# Mg2C3 (Pnnm): setting the density by adjusting the biaxial strain in the (001) plane

The question was at which biaxial strain in the (001) plane the density of Mg2C3 (Pnnm) reaches 2.232 g/cm³, to within 0.004 g/cm³. I've tried to answer it with BEEF-vdW calculations in VASP. We can run at -3.6, -2.4, -1.2 and 0 %, but not at anything in between or beyond those.

The first run, at -3.6 %, gave 2.291 g/cm³.

So far the value had come out too high. As stretching a crystal usually lowers its density, the sensible next step was -1.2 %, and that run gave 2.233 g/cm³. This meets the target of 2.232 g/cm³. The answer is therefore -1.2 %, with 2.233 g/cm³, found in two runs.